### Search for the pressure that gives ScTaSn2O6 (Fm-3m) the wanted density

Calculations with PET-MAD-S 1.6 (UPET) were used to establish which pressure brings the density of ScTaSn2O6 (Fm-3m) to 7.53 g/cm³, with a tolerance of 0.07 g/cm³. Only the settings 0, 5, 10 and 20 GPa were accessible in the calculations.

A value of 7.71 g/cm³ is obtained in the first run, at 20 GPa.
Given that pressure raises the density, and that the value so far is too high, the next setting is 5 GPa. It gives 7.19 g/cm³.
The linear estimate based on the last two runs is about 14.8 GPa. Running at the nearest available setting, 10 GPa, yields 7.37 g/cm³.
No available setting meets the target. Between the neighbouring settings 10 GPa and 20 GPa the results bracket 7.53 g/cm³, but both lie outside the tolerance. Linear interpolation gives about 14.7 GPa for the target, and the closest result is that of 10 GPa, at 7.37 g/cm³.